Which of 8 crystals of space group P4/nmm has a density of 10.4 g/cm³, within 0.3 g/cm³? I calculate the density with r2SCAN in the unnamed code, one candidate at a time. For every candidate, the mean atomic mass is known in advance and given below.

```
candidate  mean atomic mass (u)
CdHgO2                    86.25
TaPt                     188.01
TaNi                     119.82
TaPd                     143.69
TiMo                      71.91
CeSnO4                    53.80
TiVN                      37.61
ZrInN2                    58.51
```

Among crystals of space group P4/nmm, a higher mean atomic mass has mostly gone with a higher density in earlier results, and this guides my choice. My first run is for TiMo, and the result is 7.4 g/cm³. That is too low, so I take a crystal with a higher mean atomic mass next: TaNi, whose mean atomic mass is 119.82 u. It gives 14.0 g/cm³. Linear estimate from the last two runs: a mean atomic mass of about 93.69 u. Of those left, CdHgO2 (86.25 u) is nearest and gives 10.4 g/cm³. This is the crystal I was looking for, so the search ends here.